## Choice of the share of As replaced by P for a prescribed lattice parameter c of AlGaIn4As6 (Cm)

For AlGaIn4As6 (Cm), the share of As replaced by P required for a lattice parameter c of 8.4023 Å within 0.0200 Å is located by successive PET-OMAD-S runs in UPET. Calculations are available only at the following settings: 0, 16.7, 66.7, 83.3 and 100 %.

The search starts at 100 %, giving 8.0943 Å. An extreme setting was tried first. Its result was too low, which leaves only the settings on one side of it. Of these, 66.7 % is run next and gives 8.2127 Å. A straight line through the last two runs reaches the target at about 13 %. The nearest available setting, 16.7 %, gives 8.3514 Å. The target is not yet reached, though the direction is correct. At 0 % the result is 8.3951 Å. As this is within tolerance of the target value, no further runs are needed.